Finding a crystal with a chosen mean nearest-neighbour distance among crystals of space group Cmmm

We look for a crystal with a mean nearest-neighbour distance of 2.03 Å, give or take 0.03 Å, among 10 crystals of space group Cmmm. The calculations use r2SCAN in the unnamed plane-wave code and are done for one candidate at a time. The table below lists the candidates with their mean atomic mass, which is already known.

| candidate | mean atomic mass (u) |
|---|---|
| TaNb | 136.93 |
| TiNbCr2O8 | 31.06 |
| NbPO4 | 31.31 |
| YIn3N4 | 61.17 |
| TiW2 | 138.52 |
| FeNiF4 | 31.75 |
| Cd2SnPbS4 | 84.87 |
| SrCu2O3 | 43.78 |
| Ba3Ti2SnO9 | 51.36 |
| Ti2Sn3O10 | 40.79 |

We can be guided by a trend seen before in crystals of space group Cmmm: those with a higher mean atomic mass mostly have a larger mean nearest-neighbour distance.

For the first candidate, Ti2Sn3O10, we obtain a mean nearest-neighbour distance of 1.99 Å.

We are below the target, so we move to SrCu2O3, with a higher mean atomic mass of 43.78 u. Its result is 2.01 Å.

This crystal meets the requirement, and we stop here after two runs.